The question here is at which strain along [001] under uniaxial stress the uniaxial stress of SnSe2O6 (Pa-3) reaches 0.38 GPa, within 0.04 GPa. I answered it with PBEsol calculations in Quantum ESPRESSO. The set of possible settings is -1.5, -0.75, +0.75 and +1.5 %, and no others can be run.

At -0.75 %, the first run gives -0.18 GPa. So far the result is too low. Since more stretching needs more tensile stress, the next setting should be +0.75 %. The run with +0.75 % gives 0.19 GPa.

I drew a straight line through the last two results. It meets the target at about +1.52 %. The nearest setting is +1.5 %, which gives 0.38 GPa. This is within the tolerance. The search is complete.